Among 8 crystals of space group Cm, one is sought whose bulk modulus equals 109.51 GPa within 7.00 GPa. The candidates are calculated one after the other with MACE-MPA-0 in MACE 0.3.16.

The values of mean nearest-neighbour distance from earlier calculations are collected in the following table.

```
candidate,mean nearest-neighbour distance (Å)
Mg2ZnCd5O8,2.07
Zn2Al3GaO8,1.92
ZrNb2CrN4,2.16
Si8GePb3,2.45
Si3Ge4Sn3,2.50
FeNiB,2.12
ZnHg3Se4,2.60
MnHgS2,2.46
```

The choice is guided by earlier results for crystals of space group Cm: where the mean nearest-neighbour distance is larger, the bulk modulus mostly takes a smaller value. Starting with ZrNb2CrN4, the calculated bulk modulus is 261.90 GPa. To lower the result, the search moves to a larger mean nearest-neighbour distance: ZnHg3Se4, with 2.60 Å, gives 42.17 GPa. The last two results suggest, by a linear estimate, a mean nearest-neighbour distance of about 2.47 Å. MnHgS2 is closest among those left, at 2.46 Å. It yields 46.52 GPa. Since the value is too low, a candidate with a smaller mean nearest-neighbour distance is chosen, namely Si8GePb3 (2.45 Å). The calculation gives 61.03 GPa. Since the required mean nearest-neighbour distance should lie between 2.16 Å and 2.45 Å, as the results and the guiding rule indicate, and since no untried candidate has a mean nearest-neighbour distance in that interval, the search closes without a result. The closest value found was Si8GePb3's, 61.03 GPa.